Finding the biaxial strain in the (0001) plane that gives GeBi4Te7 (P-3m1) the band gap I want

Which biaxial strain in the (0001) plane brings the band gap of GeBi4Te7 (P-3m1) to 0.46 eV, within 0.01 eV, can be answered with rev-vdW-DF2 calculations in Quantum ESPRESSO, and that is what was done here. The calculations can only be done at -1, -0.5, 0, +0.5 and +1 %, not at values in between.

The search begins at 0 %, which gives 0.40 eV. The value is below the target. With only one run there is no way to know which direction helps, so a second calculation at −0.5 % follows and yields 0.43 eV. A straight line through the last two runs reaches the target at about −1.00 %. The nearest available setting is −1 %, which gives 0.46 eV. That meets the target: at −1 % the value is 0.46 eV, after three runs in total.